**Strain along [111] under uniaxial stress as a handle on the minimum direct gap of AlB3N4 (P-43m)**

We look for the strain along [111] under uniaxial stress that gives AlB3N4 (P-43m) a minimum direct gap of 3.58 eV, within 0.01 eV, using PBE calculations in FLEUR. The settings that can be run are 0, +1.5, +3 and +4.5 %, and nothing in between.

A first calculation at 0 % yields 3.60 eV. Since the starting setting was an extreme one and its result came out too high, the search can only move in one direction. Trying +1.5 % gives 3.55 eV. The search ends without a match. The settings 0 % and +1.5 % are next to each other among those available, and 3.58 eV falls between their results, but neither result is within the tolerance. The nearest is 0 % at 3.60 eV, and a linear interpolation puts the target at roughly +0.6 %.